### Tuning the volume per atom of SiGe2Sn (I-42d) through the strain along [001] under uniaxial stress

The question is at what strain along [001] under uniaxial stress the volume per atom of SiGe2Sn (I-42d) equals 25.12 Å³, give or take 0.01 Å³. Each run is a GFN1-xTB calculation in tblite 0.8.0. Keep in mind that runs are restricted to -1, 0, +1 and +2 %.

Run one is at +1 % and yields 25.26 Å³. We are too high at the moment. Since stretching a crystal usually gives it more volume, 0 % is the sensible next step. It comes out at 25.19 Å³. Going by a straight line through the last two results, the target should be near -1.0 %. At -1 %, the nearest setting, we get 25.12 Å³. Close enough to the target of 25.12 Å³. The search ends after three runs.